## CuPt (R-3m): finding the right pressure for a target lattice parameter c

Here's the question. At what pressure does the lattice parameter c of CuPt (R-3m) reach 12.4637 Å, within 0.0200 Å? We answer it with PBEsol calculations in VASP 6.6.1. The choices are 0, 5, 10, 15 and 20 GPa. Those are the only settings we can run.

The first run is at 0 GPa, and it gives 12.7053 Å. Our value is too high. Because pressure usually shortens the lattice parameters, the next step is 5 GPa. It gives 12.6055 Å. A linear estimate from the last two runs says about 12.1 GPa. Closest available is 10 GPa. It gives 12.5158 Å. Draw a straight line through the last two runs. It hits the target at about 12.9 GPa. The nearest setting we can use is 15 GPa. There we get 12.4344 Å. 10 GPa and 15 GPa are neighbours. The target of 12.4637 Å lies between their results. Neither result is within the tolerance, though. The closest is 15 GPa, with 12.4344 Å. A straight line between the two reaches 12.4637 Å at about 13.2 GPa.

Here is the full list of runs, in the order they were done.

<table>
<tr><th>pressure (GPa)</th><th>c (Å)</th></tr>
<tr><td>0</td><td>12.7053</td></tr>
<tr><td>5</td><td>12.6055</td></tr>
<tr><td>10</td><td>12.5158</td></tr>
<tr><td>15</td><td>12.4344</td></tr>
</table>